For Mg2GeO4 (spinel), we look for the biaxial strain in the (110) plane at which the band gap comes to 3.17 eV, allowing a deviation of 0.01 eV. Each run uses LDA in SIESTA 5.4.2. Calculations are available only at the following settings: -1, 0, +1 and +2 %.

Starting at +2 %, the calculation yields 2.81 eV. Since the opening run sat at an end of the available settings and fell short of the target, the search can move in one direction only. The next candidate is +1 %, which yields 3.00 eV. The linear estimate from the last two runs is about +0.1 %. Taking the nearest setting, 0 %, we find 3.17 eV. This is within the tolerance, so the search ends.

Gathered in one place, the runs of this exercise are listed below in the sequence in which they were made.

| strain (%) | band gap (eV) |
|---|---|
| 2 | 2.81 |
| 1 | 3.00 |
| 0 | 3.17 |